# Exercise: setting the lattice parameter c of AlFeO3 (R32) by changing the pressure

We want to know at which pressure the lattice parameter c of AlFeO3 (R32) comes to 13.261 Å, allowing 0.007 Å either way. PBEsol calculations in the unnamed plane-wave code will tell us. The available runs cover 0, 2, 4 and 6 GPa, and no other settings.

The calculation at 4 GPa comes out at 13.221 Å. We move to 0 GPa, since the value so far is too low and pressure usually shortens the lattice parameters. This run gives 13.312 Å.

Fitting a straight line through the last two runs gives about 2.2 GPa for the target. The next run is therefore at 2 GPa, the nearest available setting, and gives 13.265 Å. We are within the tolerance now, so the search stops here after three runs.